This search looks for the biaxial strain in the (001) plane at which the mean nearest-neighbour distance of ZrNbO4 (P-4m2) comes to 2.076 Å, to within 0.003 Å. PBE calculations, run in CP2K. Only -2.4, -1.2, 0, +1.2 and +2.4 % are open for calculation.

Starting at 0 %: 2.063 Å. Current result: too low. Because stretching a crystal usually moves its atoms apart, +1.2 % is the setting to try next. The run gives 2.077 Å.

Close enough to the target of 2.076 Å. Search finished. For exactly 2.076 Å, interpolation gives about +1.11 %.